We sought the pressure at which the density of CuInS2 (chalcopyrite) reaches 6.87 g/cm³, within 0.10 g/cm³. The density was calculated with PBE in the unnamed code. Only -2, -1, 0, 1.8, 9, 18, 30, 45 and 60 GPa are available as settings for the runs.

A first calculation at 0 GPa yields 4.61 g/cm³. The current result is too low. Because pressure raises the density, the search moved to 1.8 GPa, which gave 4.73 g/cm³. From a straight line through the last two results, the target lies at about 33.9 GPa. At 30 GPa, the closest setting, the value is 5.93 g/cm³. The linear estimate is 52.1 GPa. The nearest setting we can use is 45 GPa. It gives 6.40 g/cm³. A straight line through the last two runs points to about 60.0 GPa. The run at 60 GPa, the nearest setting, gives 6.84 g/cm³. This meets the target within the tolerance. The search required five runs.